**Selecting a crystal with a target mean nearest-neighbour distance from crystals that contain silicon**

Among 10 crystals that contain silicon, the search is for a crystal with a mean nearest-neighbour distance of 1.92 Å, within 0.01 Å, and the candidates are taken one by one and calculated with SevenNet-0+D3(BJ) using SevenNet. Each candidate's mean atomic mass is available beforehand and is given in the following table.

| candidate | structure | mean atomic mass (u) |
|---|---|---|
| Mg2ZrSiO6 | R3 | 26.39 |
| SiCO4 | C222_1 | 17.35 |
| Ti2SiSnO8 | I-4m2 | 30.88 |
| Si3SnO8 | P2 | 27.58 |
| Mg4Zr2SiSnN8 | P1 | 33.66 |
| ZrSiO4 | F222 | 30.55 |
| TiNiSi | half-Heusler | 44.88 |
| SnSiO4 | P6_3mc | 35.13 |
| Zr2HfSiO8 | C2/m | 43.08 |
| TiSi3O8 | P3 | 21.68 |

For crystals that contain silicon, earlier results indicate that a higher mean atomic mass mostly comes with a larger mean nearest-neighbour distance. This relation is used to direct the search. For the first candidate, ZrSiO4, the result is 1.74 Å. The result is too low, so a candidate with a higher mean atomic mass is needed, and SnSiO4, at 35.13 u, gives 1.67 Å. This result for SnSiO4 departs from the expected trend and moves away from the target, a sign that other factors besides the mean atomic mass play a part. The search is therefore continued. Because the value is below the target, Zr2HfSiO8 is tried next, since its mean atomic mass of 43.08 u is higher. It returns 1.92 Å. This crystal thus meets the target of 1.92 Å, which concludes the search.